The question is which strain along [111] under uniaxial stress gives AlP (zinc blende) a mean nearest-neighbour distance of 2.3575 Å, allowing a deviation of 0.0008 Å. I answer it with VASP 6.6.1, at the PBEsol level. The available settings are limited to -1, 0, +1 and +2 %. No other settings can be run.

Beginning with 0 %, I get 2.3691 Å. So far the result is too high. It is known that stretching a crystal usually moves its atoms apart. This points me to -1 %, and that run gives 2.3576 Å. This meets the target of 2.3575 Å within the tolerance, so no further run is needed.